### Screening crystals that contain oxygen for a prescribed band gap

To identify which of 10 crystals that contain oxygen has a band gap of 6.74 eV within 0.10 eV, we compute the band gap of individual candidates sequentially with PBE0 in VASP 6.6.1. The crystal structures entering these calculations had been optimized with HSE06.

Known values of mean atomic mass for the candidates are given below.

```json
[
  {"candidate": "Mg2TiGeO6", "structure": "C2/m", "mean atomic mass (u)": 26.51},
  {"candidate": "ZnSnO3", "structure": "R3c", "mean atomic mass (u)": 46.42},
  {"candidate": "GaCuO2", "structure": "R-3m", "mean atomic mass (u)": 41.32},
  {"candidate": "Zn2SnO4", "structure": "Cmmm", "mean atomic mass (u)": 44.78},
  {"candidate": "SnSiO4", "structure": "I-4", "mean atomic mass (u)": 35.13},
  {"candidate": "SiO2", "structure": "rutile", "mean atomic mass (u)": 20.03},
  {"candidate": "TiSiO4", "structure": "I-4", "mean atomic mass (u)": 23.32},
  {"candidate": "CaTiO3", "structure": "I4/mcm", "mean atomic mass (u)": 27.19},
  {"candidate": "LaLu3Y2O9", "structure": "Cm", "mean atomic mass (u)": 65.71},
  {"candidate": "LaY2Al3O9", "structure": "Cm", "mean atomic mass (u)": 36.11}
]
```

For crystals that contain oxygen, prior data suggest that the mean atomic mass and the band gap move in opposite directions: a higher mean atomic mass mostly coincides with a smaller band gap. This relation is used to guide the search. For the first candidate, CaTiO3, the calculation yields 4.55 eV. The result being too low, the search proceeds to SiO2, whose mean atomic mass of 20.03 u is lower. It returns 8.53 eV. A linear estimate from the two most recent results suggests a mean atomic mass of approximately 23.25 u. The nearest remaining candidate is TiSiO4, with 23.32 u, which yields 6.69 eV. Accordingly, this is the crystal in question, and the search ends here.